Using WC in SIESTA 5.4.2, we calculate the electron affinity of 8 single layers that contain tellurium one after another until one reaches 3.7 eV within 0.1 eV.

For each candidate, the band gap is known from earlier calculations and appears in the table below.

```
candidate,band gap (eV)
Ga2TeS,1.78
InTe,1.66
CdBi2Te4,0.85
BiSbTeSe2,0.88
PbBi2Te4,1.07
MnBi2Te4,0.88
BiSb5Te9,0.76
GeBiSbTe4,0.89
```

For single layers that contain tellurium, earlier results link a larger band gap to a smaller electron affinity in most cases, which directs the search. The search begins with MnBi2Te4, which yields 4.0 eV. This is too high, so we turn to a crystal with a larger band gap: PbBi2Te4, with 1.07 eV, gives 4.4 eV. Here PbBi2Te4 breaks the expected trend, ending further from the target, and band gap therefore cannot decide alone. The search continues. Being above the target, this points to a crystal with a larger band gap, and Ga2TeS, at 1.78 eV, yields 3.7 eV. This crystal therefore matches the target of 3.7 eV, and the search stops after three runs.